Finding the biaxial strain in its plane that gives GeSnSe4 (single layer) the wanted electron affinity

Calculations with VASP at the r2SCAN level are employed to determine the biaxial strain in its plane at which the electron affinity of GeSnSe4 (single layer) equals 5.69 eV within 0.01 eV. Before these calculations, all structures were relaxed using PBE. In practice this question can only be addressed at 0, +0.8, +1.6 and +3.2 %, since these are the only settings at which runs are possible.

At 0 %, the initial calculation yields 5.64 eV. A value that is too low at the very end of the range leaves only the settings on one side to be tried, and the search accordingly moved to +1.6 %, where the result was 5.73 eV. A linear estimate based on the two latest runs gives roughly +0.89 %, and the calculation at the closest available setting, +0.8 %, returns 5.69 eV. This meets the target: at +0.8 % the result is 5.69 eV, reached after three runs.